The aim is to identify one of 11 crystals that contain magnesium with a minimum direct gap of 4.9 eV, accurate to 0.1 eV, and HSE06@PBE calculations in GPAW 26.7.0 are carried out candidate by candidate. Structural relaxation preceded the calculations and was performed with PBEsol. The mean atomic mass of every candidate is already known and is listed in the following table.

```
candidate,structure,mean atomic mass (u)
Mg2SiGeN4,I-4,25.67
MgZn2Te3,Imm2,89.64
MgTe,NiAs type,75.95
Mg2TeS,P3m1,52.07
NaMgAs,P4/nmm,40.74
MgHg2S3,Pmn2_1,86.94
Mg3ZnS4,Cmmm,33.32
Mg2HgTe2Se,Imm2,97.23
MgTa2O6,P-42_1m,53.58
MgHg2S3,I-4m2,86.94
MgSnO3,cubic perovskite,38.20
```

Since earlier results for crystals that contain magnesium show that those with a higher mean atomic mass mostly have a smaller minimum direct gap, the mean atomic mass of each candidate offered a guide to where its minimum direct gap would lie.

MgHg2S3 (I-4m2) is taken as the first candidate and yields 1.5 eV.

Because the last value is too low, Mg2SiGeN4 is chosen next for its lower mean atomic mass of 25.67 u, yielding 4.9 eV.

This crystal is therefore the one that was sought, and the search ended there.